We search among 11 films with (110) faces for one with an electron affinity of 1.461 eV. A difference of 0.100 eV is allowed. Each candidate is calculated in turn with PBE0@PBE in GPAW 26.7.0. We did not relax the structures again. They had been relaxed with PBE before.

The band gap of every candidate is known from earlier calculations. Here they are.

| candidate | crystal structure | film | band gap (eV) |
|---|---|---|---|
| NaCl(110) | rock salt | 18.1 Å | 6.381 |
| Al5Sb2As3(110) | – | 10 Å, Sb at the surface | 1.469 |
| Ga5Sb3As2(110) | – | 11 Å, As at the surface | 1.512 |
| Ga5Sb3P2(110) | – | 11 Å, P at the surface | 1.300 |
| Pb2SeS(110) | P4/mmm | 6.1 Å | 2.671 |
| TlI(110) | rock salt | 7.6 Å | 3.296 |
| SrCO3(110) | Pnma | 11.2 Å | 5.912 |
| KI(110) | CsCl type | 9.2 Å | 4.617 |
| Zn3SO2(110) | Cmc2_1 | 10.4 Å | 3.795 |
| LiSi2N3(110) | – | 9 Å, Li at the surface | 5.671 |
| HfGeTe4(110) | Cmc2_1 | 11.5 Å | 1.576 |

Earlier results for films with (110) faces show a pattern. Those with a larger band gap mostly have a smaller electron affinity. We use this to choose the next candidate. First we calculate Al5Sb2As3(110). Its electron affinity is 3.989 eV. This lies above the target. So we move to a larger band gap. LiSi2N3(110) has 5.671 eV and gives 1.137 eV. A linear estimate through the two most recent results gives a band gap of about 5.194 eV. Of the candidates still available, KI(110) lies nearest at 4.617 eV, and its result is 1.447 eV. It is within the tolerance, so the search ends with this crystal.